Which of the 10 crystals that contain potassium has a shear modulus of 46.41 GPa? A result within 2.00 GPa is accepted, and the shear modulus is obtained for each candidate separately from MACE-MPA-0 calculations in MACE.

Earlier calculations provide the mean nearest-neighbour distance for every candidate, as given in the following table.

```json
[
  {"candidate": "Rb2K2Br2O (I4/mmm)", "mean nearest-neighbour distance (Å)": 2.91},
  {"candidate": "KLaHf2Se6 (P4/mmm)", "mean nearest-neighbour distance (Å)": 2.79},
  {"candidate": "K3I2Cl (P-3m1)", "mean nearest-neighbour distance (Å)": 3.41},
  {"candidate": "KLaSn2O6 (Fm-3m)", "mean nearest-neighbour distance (Å)": 2.22},
  {"candidate": "KLaCrO4 (I4mm)", "mean nearest-neighbour distance (Å)": 2.10},
  {"candidate": "K2SrSb2O7 (I4/mmm)", "mean nearest-neighbour distance (Å)": 2.18},
  {"candidate": "KBaFe4As4 (C2/m)", "mean nearest-neighbour distance (Å)": 2.53},
  {"candidate": "K4ZnCd3O6 (P1)", "mean nearest-neighbour distance (Å)": 2.28},
  {"candidate": "KScHf2O6 (C2/m)", "mean nearest-neighbour distance (Å)": 2.07},
  {"candidate": "Rb2KAuO (P4/mmm)", "mean nearest-neighbour distance (Å)": 2.93}
]
```

For crystals that contain potassium, earlier results indicate that the shear modulus is mostly lower where the mean nearest-neighbour distance is larger. This trend is used in choosing the next candidate. Rb2K2Br2O is calculated first. The result is 7.56 GPa. A value below the target calls for a crystal with a smaller mean nearest-neighbour distance. The choice falls on K2SrSb2O7 (2.18 Å), which yields 47.76 GPa. The search is concluded here, as this crystal gives the required value.